To find which of 11 crystals that contain zinc has a band gap of 1.14 eV within 0.05 eV, I calculated the band gap for one candidate at a time with rVV10 in VASP 6.6.1. Before these calculations, the structures had been relaxed with a different method, r2SCAN.

The mean atomic mass of each candidate, known in advance, is listed here.

| candidate | structure | mean atomic mass (u) |
|---|---|---|
| Mg2ZnCdTe4 | Cm | 92.1 |
| Zn3TeSeS | Imm2 | 72.5 |
| Cu2ZnSnSe4 | I-4 | 78.4 |
| ZnHg2Te3 | I2_12_12_1 | 141.6 |
| ZnTe | zinc blende | 96.5 |
| InGaZnO4 | R3m | 44.8 |
| Zn2SeS | P3m1 | 60.4 |
| ZnTe | P6_422 | 96.5 |
| Zn3CdSe2S2 | R3m | 66.3 |
| ZnHg5Te6 | I222 | 152.8 |
| Zn2Pd3 | I4/mmm | 90.0 |

Earlier results for crystals that contain zinc show that those with a higher mean atomic mass mostly have a smaller band gap. That is a useful guide when choosing the next candidate.

First up is Zn3TeSeS, with a band gap of 0.89 eV. To bring the value up, the next candidate needs a lower mean atomic mass. That is Zn2SeS, with 60.4 u, which gives 1.15 eV. So this crystal is the one, found after two runs.